# Finding a target band gap among crystals that contain cadmium

We search 8 crystals that contain cadmium for a band gap of 1.40 eV, within 0.05 eV. The calculations use HSE12 in VASP 6.6.1. One candidate is done at a time. From earlier calculations, the mean nearest-neighbour distance is known for every candidate. It is listed below.

| candidate | mean nearest-neighbour distance (Å) |
|---|---|
| GaCdAsSe (R3m) | 2.5008 |
| CdAg2SnTe4 (I-42m) | 2.7864 |
| CdAg2SiTe4 (I-42m) | 2.6330 |
| CdTe (wurtzite) | 2.8349 |
| CdAg2GeTe4 (I-42m) | 2.6810 |
| HgCdTe2 (P3m1) | 2.8341 |
| AlCdAsSe (R3m) | 2.4791 |
| Al2GaCd3As3Se3 (Cm) | 2.4861 |

Earlier data on crystals that contain cadmium help here. Those with a larger mean nearest-neighbour distance tend to have a smaller band gap. So the mean nearest-neighbour distance points to the next candidate.

First candidate: CdAg2GeTe4, giving 0.86 eV. Since the result is too low, the next candidate has a smaller mean nearest-neighbour distance. This is GaCdAsSe, with 2.5008 Å. Its result: 1.35 eV. The result is within the tolerance. The search ends with this crystal.